The question is at which pressure the lattice parameter c of SrIBr (P4/nmm) reaches 7.65 Å, within 0.01 Å. We answer it with PBE calculations in VASP. Keep in mind that the calculations are available at 0, 0.5, 1 and 1.5 GPa and at no other settings.

Starting at 0 GPa, we obtain 7.75 Å.

At this point the result is too high. It is known that pressure usually shortens the lattice parameters. Following that, the next run uses 1 GPa, and the value there is 7.65 Å. This falls inside the tolerance, so no further runs are needed. In total the search took two runs.